Which shear strain between [100] and [001] gives BaTiO3 (P4mm) a band gap of 2.416 eV, within 0.008 eV? Calculations with AK13 in VASP settle this. All structures come from a prior relaxation with r2SCAN. We pick the answer from 0, +1.8, +3.6 and +5.4 %, because those are the only settings we can run.

We start at 0 % and get 2.258 eV. Our first run sits at an extreme setting, and its value comes out too low. Only settings on one side remain, so we try +1.8 % next, which gives 2.420 eV. This meets the target of 2.416 eV within the tolerance, which ends the search after two runs.